Finding a crystal with a given shear modulus among crystals that contain phosphorus

The aim was to find, among 8 crystals that contain phosphorus, a crystal with a shear modulus of 4.95 GPa within 0.90 GPa. Calculations used rev-vdW-DF2 in Quantum ESPRESSO 7.5, one candidate after another. The table below lists the formation energy of each candidate from earlier calculations.

\begin{tabular}{lr}
\hline
candidate & formation energy (eV/atom) \\
\hline
P2Te2Se (R-3m) & 0.093 \\
PI3 (P6\_3) & -0.374 \\
PBr3 (P6\_3) & -0.588 \\
AlSiPS (P3m1) & -0.576 \\
GaP (P-6m2) & 0.044 \\
PCl3 (P6\_3) & -0.819 \\
AlSnPS (P3m1) & -0.444 \\
BP (P6\_3/mmc) & -0.019 \\
\hline
\end{tabular}

For crystals that contain phosphorus, earlier results show that the shear modulus is mostly higher where the formation energy is higher. The search made use of this.

1. The first calculation, for PCl3, gives 3.81 GPa.
2. To raise the result, we chose PBr3, whose formation energy is higher (-0.588 eV/atom). This gives 4.46 GPa.

It is therefore the crystal we were looking for. The search took two runs.